The goal is a minimum direct gap of 2.157 eV for BaCaTi2O6 (Pmm2), within 0.040 eV. The setting varied is the biaxial strain in the (100) plane. Calculations use PBEsol in the unnamed code. The available settings are limited to -2.4, -1.2, 0, +1.2 and +2.4 %.

At +1.2 %, the first run gives 2.496 eV. The first value exceeds the target. To find the direction, a second run is made at −1.2 %. Its result is 2.134 eV. The target of 2.157 eV is reached within the tolerance. The search stops after two runs.